The biaxial strain in the (001) plane at which SiGe2 (C2/m) reaches a target mean nearest-neighbour distance

We search for the biaxial strain in the (001) plane that sets the mean nearest-neighbour distance of SiGe2 (C2/m) to 2.3838 Å within 0.0008 Å. Each run uses PBEsol in GPAW. Calculations are available only at -0.5, 0, +0.5 and +1 %.

The initial setting is +1 %. It yields 2.4001 Å. The current result is too high. It is known that stretching a crystal usually moves its atoms apart. This points to +0.5 %, which yields 2.3947 Å. The last two runs define a straight line. This line meets the target at about -0.51 %. We use -0.5 %, the nearest available setting, and obtain 2.3842 Å. This agrees with the target within the tolerance, and the search ends.